We look for the strain along [100] under uniaxial stress that gives Co3Cu2 (Immm) a uniaxial stress of −4.336 GPa, within 0.400 GPa, using LDA calculations in VASP 6.6.1. The available runs cover -1.6, -0.8, +0.8 and +1.6 % and nothing in between.

We start at −0.8 % and obtain −2.070 GPa.

It is known that more stretching needs more tensile stress. With the current value too high, the search moves to −1.6 % and obtains −4.318 GPa.

With the target reached within the tolerance, no further runs are needed. In total the search took two runs.